At what strain along [1-100] under uniaxial stress does the minimum direct gap of Ga2O3 (R-3c) reach 3.605 eV, to within 0.006 eV? We answer this with calculations using r2SCAN+rVV10 in VASP 6.6.1. The geometries come from an earlier relaxation with PBEsol. Calculations can only be run at the following settings: -1.5, -0.75, 0, +0.75 and +1.5 %.

At 0 %, the first calculation gives 3.655 eV. The value is too high. A second run, at +0.75 %, is needed to see which direction helps, and it gives 3.604 eV.

That is within the tolerance, so the search finishes after two runs. By interpolation between the runs, the setting for exactly 3.605 eV is about +0.735 %.